At which strain along [001] under uniaxial stress does the volume per atom of Mg3Zn5O8 (Pm) come to 11.72 Å³, within 0.01 Å³? This is found out here by a series of calculations with rigid-ion Morse, carried out in LAMMPS 22 Jul 2025. For this question, the settings at which runs can be carried out are -2, -1, 0, +1 and +2 %, and no others.

The first run is made at 0 %, and a value of 11.79 Å³ is obtained. The result obtained so far is too high. This can be corrected by using the fact that stretching a crystal usually gives it more volume. On that basis −2 % is chosen, giving 11.72 Å³. The result is close enough to the target, 11.72 Å³, and no further runs are needed. In total, two runs were made.